We want to find which of 12 crystals that contain sulfur has an effective hole mass of 0.362 mₑ, within 0.020 mₑ. We calculate the effective hole mass for one candidate at a time with PBEsol in VASP.

The table below lists the minimum direct gap for each candidate, taken from earlier calculations.

| candidate | structure | minimum direct gap (eV) |
|---|---|---|
| Cd6Te2SeS3 | Pmm2 | 0.467 |
| Sr3SO2 | P-3m1 | 2.579 |
| InPS4 | I-4 | 2.414 |
| AlCuSeS | Pmm2 | 1.031 |
| Mg5Se4S | Immm | 1.781 |
| HfTiS4 | Pmmn | 0.641 |
| La2ScAlS6 | P4/mmm | 1.101 |
| ZnCu2SiSe2S2 | C2 | 0.824 |
| Zn2Cd2SeS3 | Cm | 1.214 |
| MgPb2S3 | P-3m1 | 0.709 |
| MgCd4S5 | I-4 | 1.438 |
| Mg5TeS4 | I-4m2 | 1.880 |

To choose the next candidate, I rely on earlier results for crystals that contain sulfur: those with a larger minimum direct gap mostly have a larger effective hole mass. We begin the search with Cd6Te2SeS3. Its effective hole mass comes out as 0.161 mₑ. This is below the target, so we pick a crystal with a larger minimum direct gap next: La2ScAlS6, with a minimum direct gap of 1.101 eV. It gives 0.472 mₑ. The last two results suggest, by a straight line, a minimum direct gap of about 0.877 eV for the target. Among the candidates left, ZnCu2SiSe2S2 (0.824 eV) is nearest, and its result is 0.355 mₑ. That is close enough to 0.362 mₑ, and the search ends with this crystal.